The question here is at which pressure the lattice parameter a of MgO (rock salt) reaches 4.2265 Å, within 0.0030 Å, and we answer it with PBE calculations in Quantum ESPRESSO. Now, runs can be done at 0, 1.5, 3 and 6 GPa, but not at any other setting.

The first run is at 6 GPa, and it comes out at 4.2034 Å. The value so far is too low, and since pressure usually shortens the lattice parameters, the next setting to try is 1.5 GPa, which gives 4.2418 Å.

A straight line through the last two runs reaches the target at about 3.3 GPa. The nearest setting we can use is 3 GPa, and it gives 4.2284 Å. That is close enough, and with three runs made the search is finished.